Crystals that contain vanadium and their mean nearest-neighbour distances: finding a match

Let's find which of 10 crystals that contain vanadium reaches a mean nearest-neighbour distance of 2.7964 Å, within 0.0400 Å. The mean nearest-neighbour distance of each candidate comes from PBE in the unnamed plane-wave code, one at a time.

The table gives the mean atomic mass for each candidate, which we have already.

| candidate | structure | mean atomic mass (u) |
|---|---|---|
| Ti2V2SiGe | P4mm | 49.7 |
| ScTa2V | Pmm2 | 114.4 |
| YVO3 | Pnma | 37.6 |
| Sc2VN3 | P-3m1 | 30.5 |
| VSiC2 | P-4m2 | 25.8 |
| Ca4VPS8 | C2/m | 35.6 |
| ScTi2V | Pmm2 | 47.9 |
| VNi2Sn | Heusler | 71.8 |
| V2MnCdO7 | C2 | 34.7 |
| TaVO5 | I4mm | 44.6 |

Among crystals that contain vanadium, a higher mean atomic mass has mostly gone with a larger mean nearest-neighbour distance in earlier results, so we can use the mean atomic mass as a guide. We start with TaVO5, and its mean nearest-neighbour distance comes out at 1.8111 Å. Too low. We go to a higher mean atomic mass and take VNi2Sn, whose mean atomic mass is 71.8 u. That gives 2.6196 Å. We're under the target, so the next candidate should have a higher mean atomic mass. ScTa2V has 114.4 u, and it comes out at 2.8152 Å. That meets the target of 2.7964 Å within the tolerance, so this crystal is the answer. The search took three runs.